# FeCo (CsCl type): adjusting pressure to obtain a required volume per atom

At which pressure does the volume per atom of FeCo (CsCl type) reach 10.738 Å³, within 0.010 Å³? This is determined here through PBEsol calculations in VASP 6.6.1. Only the settings 0, 1.5, 3 and 4.5 GPa are accessible to the calculations.

At 0 GPa, the initial calculation yields 10.964 Å³. At this stage the result is too high. It is known that pressure lowers the volume per atom. The search therefore moves to 3 GPa, where the value is 10.815 Å³. From the last two runs, a linear estimate puts the target at approximately 4.6 GPa. The nearest setting that can be used is 4.5 GPa, which gives 10.743 Å³. This lies within the tolerance, and the search ends here.